To find a crystal with a formation energy of -0.338 eV/atom, within 0.040 eV/atom, among 11 crystals that contain zinc, we calculate the formation energy of the candidates one by one, with PBE in SIESTA 5.4.2. The following table lists the mean nearest-neighbour distance for each candidate, taken from earlier calculations.

```
candidate           mean nearest-neighbour distance (Å)
Mg4ZnPd (C2/m)                                     2.78
Mg2ZnN2 (I4/mmm)                                   2.00
Zn2NiCu (P4/mmm)                                   2.53
MgZn2Pd (Heusler)                                  2.71
Zn6SnTe6Se (Cm)                                    2.70
Mg2Zn (C2/c)                                       2.92
MgZn7 (P-6m2)                                      2.75
ZnCd5S6 (P31m)                                     2.49
TiZn3 (Cu3Au type)                                 2.75
Mg2ZnSe2S (I-4m2)                                  2.51
ZnCr2O4 (I4_1/amd)                                 1.99
```

For crystals that contain zinc, earlier results suggest that where the mean nearest-neighbour distance is larger, the formation energy is mostly higher as well. That points us toward the next candidate.

The search begins with ZnCd5S6, whose formation energy turns out to be -0.710 eV/atom. Too low. The next candidate, Zn6SnTe6Se, has a larger mean nearest-neighbour distance of 2.70 Å and gives -0.312 eV/atom. The search is complete after two runs, since this crystal meets the requirement.